Target: an ionisation energy of 7.21 eV, within 0.10 eV. Candidates: 16 films that contain nitrogen. Each is calculated in turn with HSE06@PBE in GPAW 26.7.0. The geometries come from a prior relaxation with PBEsol.

The band gap of each candidate is known from earlier calculations. The values are listed below.

| candidate | crystal structure | film | band gap (eV) |
|---|---|---|---|
| Si3N4(0001) | P6_3/m | 7.3 Å | 3.3 |
| Si6As2N4O3(010) | – | 8 Å, As at the surface | 1.7 |
| Ca2NCl(11-20) | R-3m | 10.9 Å | 2.2 |
| CaMgC2N4(010) | C2/m | 8.6 Å | 4.1 |
| NbN(110) | I4_1md | 7.1 Å | 0.4 |
| GaBN2(11-20) | R3m | 4.3 Å | 2.0 |
| Mg2Si3GeN6(110) | – | 10 Å, Ge at the surface | 3.2 |
| Al2B3N5(100) | C2 | 6.3 Å | 4.7 |
| HfNF(110) | half-Heusler | 5.4 Å | 4.0 |
| HfWN2O2(010) | Pc | 15.1 Å | 2.9 |
| AlN(110) | – | 11 Å, Al at the surface | 3.9 |
| SiGeN2O(001) | P2_1 | 4.8 Å | 3.9 |
| Y2AlInN4(11-20) | P3m1 | 7.2 Å | 2.2 |
| Ga5InN6(10-10) | P31m | 14.6 Å | 2.6 |
| BN(10-10) | wurtzite | 8.8 Å | 5.2 |
| Al2GaInN4(11-20) | P3m1 | 6.5 Å | 2.5 |

Guide for the search: earlier results for films that contain nitrogen. In these, the ionisation energy is mostly higher where the band gap is larger.

The search starts with GaBN2(11-20). The calculated ionisation energy is 5.90 eV. Since the value is too low, Mg2Si3GeN6(110) follows. Its band gap of 3.2 eV is larger. The calculation gives 6.04 eV. The value lies below the target. So the next candidate should have a larger band gap. CaMgC2N4(010) is chosen, at 4.1 eV. Its result is 5.43 eV. The step to CaMgC2N4(010) went the wrong way. The band gap is therefore not the only factor. Since the value is too low, BN(10-10) follows. Its band gap of 5.2 eV is larger. The calculation gives 7.21 eV. This crystal is the one sought. The search ends after four runs.